This memo covers a search through 12 crystals that contain nitrogen for a minimum direct gap of 5.91 eV, with a tolerance of 0.10 eV. I run HSE06@PBE calculations in GPAW on one candidate at a time. Structural relaxation was done separately, with PBEsol, before the calculations reported here. The mean atomic mass of each candidate is known in advance, as listed here.

```
candidate      structure  mean atomic mass (u)
In2BrN               R3m                    81
MgCN2               R-3m                    16
Ga6AsN5             P31m                    47
Al4GaBN6            P3m1                    23
Ge2SiN4              R3m                    33
Al2Ga3InN6          P3m1                    38
AlIn2N3               Cm                    50
Ca2ZnN2           I4/mmm                    35
LiZnN       half-Heusler                    29
InAlN2              R-3m                    42
ZnGa6SiN8          P-42m                    39
HfSi5N8             R-3m                    31
```

Earlier results for crystals that contain nitrogen show that those with a higher mean atomic mass mostly have a smaller minimum direct gap. This relation guides the choice among the candidates.

First run: ZnGa6SiN8, giving 3.13 eV.

That is too low, so the next candidate should have a lower mean atomic mass. I chose MgCN2, whose mean atomic mass is 16 u. It gives 5.87 eV.

That matches the target of 5.91 eV, and the search ends after two runs.